The task is to find, among 10 crystals of space group Amm2, a crystal with a minimum direct gap of 6.23 eV give or take 0.20 eV. We work through the candidates one by one, using PBE0@PBE in GPAW. All calculations start from crystal structures relaxed with PBEsol.

The mean atomic mass of the candidates is already available and is listed here.

```
candidate	mean atomic mass (u)
Li4TaAlO6	27.64
Al3InAs4	61.93
Zr3HfS8	59.05
MgCd3O4	53.19
ZrGePb2O6	67.42
Al4As3P	45.46
BaSrZr2O6	50.34
Zr3HfO8	48.35
Zr3HfSe8	90.33
Na3TaNb2O9	38.65
```

Earlier results for crystals of space group Amm2 show that those with a higher mean atomic mass mostly have a smaller minimum direct gap. We use this to guide the choice among the candidates.

The search opens with Al4As3P, whose calculated minimum direct gap is 2.69 eV.

That is too low, so next we take a crystal with a lower mean atomic mass: Li4TaAlO6, whose mean atomic mass is 27.64 u. It gives 6.32 eV.

With that, this crystal meets the target of 6.23 eV, and no further candidates need checking.